Search over strain along a shortest lattice vector under uniaxial stress for the target film height of ZrHfTe2Se2 (single layer)

The aim here is to find the strain along a shortest lattice vector under uniaxial stress at which ZrHfTe2Se2 (single layer) has a film height of 3.654 Å, to within 0.004 Å. The runs were done with PBE in GPAW. Calculations are available only at the following settings: 0, +1.5, +3 and +6 %.

A first calculation at +6 % yields 3.609 Å. The first run sat at one end of the available settings and its value came out too low. That leaves only the settings on one side, so the next run uses +1.5 %, which gives 3.676 Å. From the last two runs, a linear estimate places the target at about +3.0 %. At +3 %, the closest available setting, the result is 3.652 Å. That is close enough to the target of 3.654 Å, and the search ends.